This memo tracks a search: for CoSi2 (fluorite), what strain along [111] under uniaxial stress brings the volume per atom to 12.55 Å³ within 0.01 Å³? Each run uses r2SCAN in VASP. For this study, runs are limited to 0, +1, +2 and +3 %, with nothing in between.

Our first run is at 0 %. It comes out at 12.50 Å³. So far the result is too low. We know that stretching a crystal usually gives it more volume, so that points to +2 % as the next setting. It gives 12.61 Å³. A linear estimate from the last two points puts the target near +0.9 %, so we run the closest setting, +1 %, and get 12.55 Å³. The search ends here, since this is within the tolerance. Total: three runs.

The table below lists every run from this memo in the order it was carried out.

| strain (%) | volume per atom (Å³) |
|---|---|
| 0 | 12.50 |
| 2 | 12.61 |
| 1 | 12.55 |